Here it is shown how one of 10 films that contain tellurium can be found with an electron affinity within 0.1 eV of 2.6 eV. Each calculation is made with PBE0@PBE in GPAW and covers a single candidate. Before these calculations, the crystal structures had been relaxed with r2SCAN.

Before the search is started, the known values of band gap for the candidates are listed, taken from earlier calculations.

```
candidate           crystal structure    film  band gap (eV)
ZnCdTe2(100)                   Pmn2_1   9.0 Å          3.225
Mg5Te3Se2(100)                   C2/m  13.7 Å          2.637
Ge6TeSe5(010)                      Cm  17.8 Å          1.581
MgTe(11-20)                  wurtzite  13.7 Å          4.077
ZrGeTe4(110)                   Cmc2_1   7.7 Å          1.644
Cd2HgTe2S(010)                   Imm2   8.9 Å          2.303
Cs2TeCl6(111)                   Fm-3m   6.0 Å          4.307
Mg3Zn2CdTe6(10-10)               P31m  20.1 Å          3.150
CdTe(11-20)                  wurtzite   9.2 Å          2.972
SrTe(110)                   rock salt  11.9 Å          2.921
```

Earlier results for films that contain tellurium show that those with a larger band gap mostly have a smaller electron affinity. This is used to guide the choice of the next candidate. The search is started with ZnCdTe2(100). Its electron affinity comes out as 3.0 eV. The value is too high. The next candidate is therefore MgTe(11-20), whose band gap of 4.077 eV is larger, and 2.6 eV is found for it. This result lies within the tolerance, and the search among the crystals is stopped here after two runs.